At which strain along [1-100] under uniaxial stress does Ge2Sb2Te5 (P-3m1) have a transverse strain of -0.275 %? A deviation of up to 0.030 % is accepted. The search uses rev-vdW-DF2 calculations run in VASP. Calculations can be performed at -1, -0.5, +0.5 and +1 % and at no other setting.

The search starts at +0.5 %. The result is -0.130 %. The last result was too high. It follows from physics that a crystal that is stretched in one direction usually shrinks across it. The search accordingly proceeds to +1 %. The run gives -0.292 %. The tolerance is met. The search concludes with two runs in total.